Which pressure gives SrTi2PbO6 (P4/mmm) a lattice parameter c of 3.929 Å, within 0.006 Å? Runs with r2SCAN in VASP 6.6.1 settle it. You can run the calculation at 0, 5, 10 and 20 GPa, but at no other setting.

The run at 5 GPa comes first and returns 3.896 Å. So far the result is too low, and pressure usually shortens the lattice parameters. The search therefore moves to 0 GPa and obtains 3.929 Å. That meets the target 3.929 Å within the tolerance. Search complete after two runs.